We look for the pressure at which InNi2 (P6_3/mmc) has a density of 9.90 g/cm³. A deviation of up to 0.02 g/cm³ is accepted. Each run is a PET-OMAD-S calculation with UPET 0.3.1. Runs are only possible at 0, 2, 4, 6 and 8 GPa.

The search begins at 0 GPa, with a result of 9.55 g/cm³.

The search stands at a value that is too low. It is known that pressure raises the density. Following that, the next setting is 4 GPa. It gives 9.79 g/cm³.

A straight line through the last two runs reaches the target at about 5.8 GPa. The nearest available setting is 6 GPa, which gives 9.90 g/cm³.

That is close enough to 9.90 g/cm³. We stop after three runs.